**Screening antimony-doped crystals for a target substitution energy**

Target: a substitution energy of 1.686 eV, within 0.080 eV. Candidates: 9 antimony-doped crystals. Method: PBE in the unnamed code, one candidate per run. The table lists the change in volume per atom of each candidate, taken from earlier calculations.

```
candidate,crystal structure,defect,change in volume (%)
LiRh2Si2,P4/mbm,"Sb-doped, cell of 30 atoms",2.934
Al2Ga2AsPN2,P2,"Sb-doped, cell of 32 atoms",2.466
SnS2,Fd-3m,"Sb-doped, cell of 24 atoms",0.403
Cd2TeSe,R3m,"Sb-doped, cell of 28 atoms",1.427
GeSn,R-3m,"Sb-doped, cell of 28 atoms",0.518
Li7Pb2,Cmmm,"Sb-doped, cell of 36 atoms",-0.730
TaNbAsP,Imm2,"Sb-doped, cell of 36 atoms",1.207
InBTeF4,F-43m,"Sb-doped, cell of 28 atoms",2.648
V2Si3C5,P3m1,"Sb-doped, cell of 40 atoms",2.179
```

For antimony-doped crystals, change in volume per atom and substitution energy mostly rise together in earlier results. A larger change in volume per atom therefore suggests a higher substitution energy.

A first calculation, for Sb-doped Al2Ga2AsPN2, gives 2.021 eV. Too high, so a crystal with a smaller change in volume per atom is tried: Sb-doped Cd2TeSe, at 1.427 %, which gives 2.143 eV. The result for Sb-doped Cd2TeSe moved away from the target, against the rule of thumb. So change in volume per atom is not all that counts. The search goes on. Since the value is too high, we try Sb-doped TaNbAsP. Its change in volume per atom of 1.207 % is smaller. The result is 1.641 eV. This crystal matches the target of 1.686 eV. No further candidates are needed.